Sought is the strain along [001] under uniaxial stress at which LaN (rock salt) has a volume per atom of 18.22 Å³ (within 0.02 Å³). Calculations with LDA in CP2K are used for this. The runs are restricted to -2.4, -1.2, 0, +1.2 and +2.4 %.

The first run is made at 0 %, and 17.99 Å³ is obtained.
It is known that stretching a crystal usually gives it more volume. With the current value too low, the search was therefore moved to +1.2 %, which gave 18.09 Å³.
About +2.8 % is obtained as a linear estimate from the last two runs. +2.4 % is the nearest setting available, and 18.21 Å³ is found there.
This result is accepted, as it falls within the tolerance of the target. The search required three runs.

The table below lists every run described above, in the order in which it was performed.

| strain (%) | volume per atom (Å³) |
|---|---|
| 0 | 17.99 |
| 1.2 | 18.09 |
| 2.4 | 18.21 |